**SnC (P6_3mc): finding the strain along [0001] under uniaxial stress that gives a chosen minimum direct gap**

The task is to find the strain along [0001] under uniaxial stress that gives SnC (P6_3mc) a minimum direct gap of 0.59 eV, to within 0.01 eV. The minimum direct gap is calculated with PBE in the unnamed plane-wave code. The settings open to calculation are -1.2, 0, +1.2 and +2.4 %.

The search starts at 0 %, where the value is 0.68 eV. The result lies above the target. A single run cannot reveal the trend, so the next run is at +2.4 %. The value there is 0.48 eV. A linear estimate from the last two runs puts the target near +1.1 %. We run at +1.2 %, the closest available setting, and obtain 0.59 eV. This meets the target of 0.59 eV within the tolerance. The search stops after three runs.